Notes on biaxial strain in the (001) plane and the target density of SrLi2Nb2O7 (Cmcm)

Goal for SrLi2Nb2O7 (Cmcm): find the biaxial strain in the (001) plane that gives a density of 4.64 g/cm³, to within 0.01 g/cm³. Runs are done in Quantum ESPRESSO at the PBE level. We can set up runs at -1.5, -0.75, 0, +0.75 and +1.5 % and at no other setting.

Beginning with 0 %, the value comes out at 4.59 g/cm³.

Stretching a crystal usually lowers its density. With the value too low, that points to −1.5 % as the next setting. Result: 4.69 g/cm³.

On a linear estimate the target lies at about −0.75 %. The closest setting that can be run is −0.75 %: 4.64 g/cm³.

This meets the target of 4.64 g/cm³. Search ends.

Below are the runs, in the order they were done.

| strain (%) | density (g/cm³) |
|---|---|
| 0 | 4.59 |
| −1.5 | 4.69 |
| −0.75 | 4.64 |